At which share of Si replaced by Ge does the band gap of SiO2 (Fd-3m) come to 4.63 eV, within 0.20 eV? Calculations with PBE, carried out in SIESTA, are used to answer this. Only the settings 0, 25, 50, 75 and 100 % are available for the runs.

Starting at 100 %, the calculation gives 2.29 eV. The first run, at the extreme setting, gave a value that was too low, which leaves only one direction open. The run at 75 % comes next and yields 2.98 eV. Taking the last two runs and assuming a straight line, the target is expected near 15 %. The nearest possible setting is 25 %, and it gives 4.72 eV. This is within the tolerance, and the search ends here.